**Which of the crystals that contain silver reaches a target band gap**

Among 16 crystals that contain silver, we look for a crystal whose band gap equals 1.215 eV within 0.100 eV. Each candidate is calculated in turn with GLLB-SC in GPAW. The structures come from a prior relaxation with PBEsol. We list the known mean atomic mass of all candidates below.

```
candidate    structure  mean atomic mass (u)
Ag2Se             Cmcm                 98.24
CoAgO2        P6_3/mmc                 49.70
CuAgO             Cmcm                 62.47
AgCl          wurtzite                 71.66
CuAgCl2          P-4m2                 60.58
AgBiS2            R-3m                 95.24
Rb2AgSb           Cmcm                100.14
AgI           wurtzite                117.39
AgHF2             R-3m                 36.72
Cs2AgAsCl6       Fm-3m                 66.13
AlAgTe2          I-42d                 97.51
Cs2InAgF6        Fm-3m                 60.25
AgCNO              R3m                 37.47
LiAgCl2           R-3m                 46.43
NaLi2AgH8N4         C2                 13.05
NaAgO           I4/mmm                 48.95
```

Among crystals that contain silver, a higher mean atomic mass mostly goes with a smaller band gap in earlier results. We use this trend to choose the next candidate. Starting with AgCNO, we find a band gap of 3.736 eV. To bring the value down, we select AgBiS2, whose mean atomic mass of 95.24 u is higher, and obtain 1.278 eV. This crystal meets the requirement, and no further candidates need checking.